Searching films with (11-20) faces for a chosen surface energy

One by one, 9 films with (11-20) faces are calculated with LDA in Quantum ESPRESSO 7.5, with the goal of finding a surface energy of 0.27 J/m² within 0.06 J/m². Earlier calculations provide the mean nearest-neighbour distance for all of the candidates, summarised in the table that follows.

```json
[
  {"candidate": "LiGaO2(11-20)", "crystal structure": "R-3m", "film": "5.8 Å", "mean nearest-neighbour distance (Å)": 1.887},
  {"candidate": "CdHgSeS(11-20)", "crystal structure": "R3m", "film": "8.4 Å", "mean nearest-neighbour distance (Å)": 2.491},
  {"candidate": "NaNbO3(11-20)", "crystal structure": "R3c", "film": "8.1 Å", "mean nearest-neighbour distance (Å)": 1.932},
  {"candidate": "Si2Ge2SnC(11-20)", "crystal structure": "P3m1", "film": "5.6 Å", "mean nearest-neighbour distance (Å)": 2.166},
  {"candidate": "MgGaInO4(11-20)", "crystal structure": "R3m", "film": "6.6 Å", "mean nearest-neighbour distance (Å)": 1.930},
  {"candidate": "ZnCdO2(11-20)", "crystal structure": "R3m", "film": "10.0 Å", "mean nearest-neighbour distance (Å)": 1.953},
  {"candidate": "TiMoN2(11-20)", "crystal structure": "P-6m2", "film": "5.7 Å", "mean nearest-neighbour distance (Å)": 1.992},
  {"candidate": "K2ICl(11-20)", "crystal structure": "R-3m", "film": "6.8 Å", "mean nearest-neighbour distance (Å)": 3.082},
  {"candidate": "GaInSbAs(11-20)", "crystal structure": "P3m1", "film": "6.4 Å", "mean nearest-neighbour distance (Å)": 2.534}
]
```

Among films with (11-20) faces, a larger mean nearest-neighbour distance has mostly gone together with a lower surface energy in earlier results, and the search makes use of this.

For ZnCdO2(11-20), the first candidate, the calculated surface energy is 0.88 J/m². Being above the target, this result leads us to Si2Ge2SnC(11-20), which has a larger mean nearest-neighbour distance of 2.166 Å. The calculation returns 1.25 J/m². For Si2Ge2SnC(11-20), the value moved the wrong way despite its mean nearest-neighbour distance, which shows that other factors play a part. The search goes on. Since the value is too high, we move to a crystal with a larger mean nearest-neighbour distance, namely GaInSbAs(11-20) at 2.534 Å. Its result is 0.46 J/m². Since the value is too high, we move to a crystal with a larger mean nearest-neighbour distance, namely K2ICl(11-20) at 3.082 Å. Its result is 0.28 J/m². The search thus ends with this crystal, which matches the target of 0.27 J/m² within the tolerance. In total it took four runs.